Target: a transverse strain of 0.16 % for MnGaNi2 (Heusler), within 0.03 %. Variable: strain along [111] under uniaxial stress. Method: PBEsol in VASP. The available settings are limited to -1.5, -0.75, +0.75 and +1.5 %.

At +1.5 % the result is -0.33 %. The value is too low. Since a crystal that is stretched in one direction usually shrinks across it, the next setting is -0.75 %, which gives 0.16 %. The target is 0.16 %, and this result is within tolerance. The search ends after two runs.